# Biaxial strain in the (100) plane as a means of adjusting the strain normal to the plane of Ta2O5 (Cmmm)

The aim was to find the biaxial strain in the (100) plane that brings the strain normal to the plane of Ta2O5 (Cmmm) to 1.4 %, within 0.1 %. The calculations used PBEsol in GPAW 26.7.0. Calculations are available only at -2, -1, +1 and +2 %.

A first calculation at -1 % yielded 0.7 %. So far the result is too low. It is known that a crystal that is stretched in a plane usually gets thinner across it. The search therefore moves to -2 %. There the value is 1.4 %. This lies within the tolerance of the target value. No further runs are needed.